Finding the biaxial strain in the (100) plane that gives SiGe2Sn (Pm) a chosen in-plane stress

This section determines the biaxial strain in the (100) plane that brings the in-plane stress of SiGe2Sn (Pm) to 0.81 GPa within 0.20 GPa. The calculations use PBE in Quantum ESPRESSO. Our calculations admit no settings other than -1.5, -0.75, +0.75 and +1.5 %.

A first calculation at −1.5 % returns −1.88 GPa. So far the value is too low. Given that more stretching needs more tensile stress, the search turns to −0.75 %, where the calculation yields −0.90 GPa. Drawing a straight line through the last two results, we expect the target at about +0.56 %. The nearest setting we can use is +0.75 %, which yields 0.90 GPa. The result is close enough to the target of 0.81 GPa, so no further run is needed.